Looking through crystals that contain zirconium for a target volume per atom

To find, among 13 crystals that contain zirconium, the one with a volume per atom of 15.574 Å³, within 0.500 Å³, I calculated the candidates one by one using MACE-MPA-0 in MACE 0.3.16.

The mean atomic mass was known beforehand for all candidates, and I have listed it in the table below.

| candidate | structure | mean atomic mass (u) |
|---|---|---|
| Zr2InTlO6 | Amm2 | 59.76 |
| ZrHfTi2O8 | Pmmm | 41.12 |
| BaNaZrBiO6 | P4_2/mmc | 55.65 |
| ZrHfTi2Se8 | P422 | 83.10 |
| LiZr | CsCl type | 49.08 |
| CaZrPI | R3m | 72.29 |
| Zr5VN6 | C2/m | 49.26 |
| ZrTi3Si4 | Pm | 43.40 |
| Zr2Hf2TiO10 | R-3m | 49.82 |
| ZrTaSi2 | R-3m | 82.09 |
| Sr3ZrTiO7 | I4mm | 42.83 |
| Ca2ZrSnO6 | P4/mmm | 38.61 |
| Zr3N2O3 | Cmc2_1 | 43.71 |

The choice was guided by earlier results for crystals that contain zirconium, where those with a higher mean atomic mass mostly also have a larger volume per atom. The first candidate was ZrHfTi2O8, with a volume per atom of 11.886 Å³. Being too low, the result pointed to a crystal with a higher mean atomic mass. That was BaNaZrBiO6, at 55.65 u, with a result of 15.132 Å³. That matches 15.574 Å³, so this crystal is the one the search was after.